The task is to find, among 11 crystals that contain rhenium, a crystal with a volume per atom of 13.307 Å³, to within 0.300 Å³. Each candidate is calculated separately with LDA in the unnamed code.

The mean atomic mass of every candidate is already known and is listed below.

| candidate | mean atomic mass (u) |
|---|---|
| ReMoSe4 (P-6m2) | 100 |
| Fe3ReGe8 (C222) | 78 |
| ReMoO6 (P4/mnc) | 47 |
| ReW2MoS8 (P-6m2) | 76 |
| NbReS4 (P-6m2) | 68 |
| NbRe3Se2S6 (P3m1) | 83 |
| TiReS4 (P-6m2) | 60 |
| ReMoO6 (P42_12) | 47 |
| ReSnS4 (P-6m2) | 72 |
| Re3WTe4S4 (R3m) | 115 |
| Re3MoTe4S4 (R3m) | 108 |

For crystals that contain rhenium, earlier results link a higher mean atomic mass to a larger volume per atom in most cases. The choice of candidates follows this rule.

1. First we calculate ReSnS4: the volume per atom is 18.950 Å³.
2. This is too high, so the next candidate has a lower mean atomic mass: ReMoO6 (P4/mnc), with 47 u. It gives 13.100 Å³.

The search ends with this crystal, which meets the target after two runs.